### Screening crystals of space group P4/mmm for a given volume per atom

Among 11 crystals of space group P4/mmm, I searched for one whose volume per atom equals 12.7 Å³ to within 0.2 Å³, using SevenNet-l3i5 calculations in SevenNet, one candidate at a time.

The following table lists the mean atomic mass of each candidate, which was known before the search.

```
candidate  mean atomic mass (u)
BaCaHf2O6                 63.04
TaAl                     103.97
DyBi2IO4                  96.42
BaTi2SnO6                 44.78
Ga2Pt                    111.51
CaCoO2                    32.75
InAuO                    109.26
SrFeCO2                   37.49
Mn6GeSn                   65.12
SrCaRu2O6                 42.58
V2FeRu                    64.70
```

In earlier results for crystals of space group P4/mmm, the ones whose mean atomic mass is higher mostly have a volume per atom that is larger. This trend, which I apply only within crystals of space group P4/mmm, guided the choice.

1. The volume per atom of Mn6GeSn, the first candidate, is 13.5 Å³.
2. The value is above the target. Moving to a lower mean atomic mass, I calculated BaCaHf2O6, whose mean atomic mass is 63.04 u, and found 14.3 Å³.
3. Contrary to expectation, BaCaHf2O6 ends up further from the target, a reminder that the mean atomic mass is not all that counts. I continued from this point. Since the result exceeds the target, the next candidate has a lower mean atomic mass. I took BaTi2SnO6 (44.78 u) and obtained 12.8 Å³.

With this result, the crystal meets the target value 12.7 Å³, and no further candidates were needed.